# Which biaxial strain in the (001) plane gives TiRu (CsCl type) the mean nearest-neighbour distance I wanted

Here the goal is a mean nearest-neighbour distance of 2.668 Å for TiRu (CsCl type), to within 0.002 Å, by adjusting the biaxial strain in the (001) plane. I did the calculations with PBE in CP2K. My runs are limited to -2.4, -1.6, -0.8 and 0 %, with nothing in between.

My first run was at 0 %, which gives 2.672 Å.

At this point the value is too high. Since stretching a crystal usually moves its atoms apart, I moved to -0.8 %, which gave 2.662 Å.

Between the neighbouring settings -0.8 % and 0 %, the result crosses 2.668 Å, yet both miss the tolerance. The best I have is 0 %, at 2.672 Å. If you draw a straight line between the two, it reaches 2.668 Å at about -0.32 %.